## Identifying a crystal with the required formation energy from among crystals of space group Cm

Which of 11 crystals of space group Cm has a formation energy of −0.2029 eV/atom, within 0.0400 eV/atom? Candidates are calculated one by one, using PBE in Quantum ESPRESSO.

The candidates and their known mean atomic masses are listed below.

```
candidate    mean atomic mass (u)
AlGa5Sb6                    92.18
AlIn5P6                     65.58
ScAlGaInSe6                 73.03
Al2Ga5InAs8                 69.80
AlGa3As2N2                  51.75
Sc2Ga3BN6                   32.83
Co2CuRu                     70.62
Sc2SiGeO7                   27.51
Al3Ga5N8                    33.85
Mg5Cd3Se3S5                 53.50
Al2Ga3InAs6                 68.96
```

In crystals of space group Cm, earlier calculations show the formation energy tending to be higher when the mean atomic mass is higher. Candidates are chosen with this in mind.

The first candidate is Sc2Ga3BN6, with a formation energy of −0.7522 eV/atom. The value falls short of the target. We therefore moved to Mg5Cd3Se3S5, whose mean atomic mass is higher at 53.50 u, and obtained −1.0868 eV/atom. Mg5Cd3Se3S5 departs from the rule of thumb, its result lying further from the target, so the mean atomic mass alone is an imperfect guide. Next comes ScAlGaInSe6, chosen for its higher mean atomic mass of 73.03 u because the last result was too low, and it yields −0.7878 eV/atom. Next comes AlGa5Sb6, chosen for its higher mean atomic mass of 92.18 u because the last result was too low, and it yields −0.1643 eV/atom. The result lies within tolerance of the target of −0.2029 eV/atom, so the search closes with this crystal.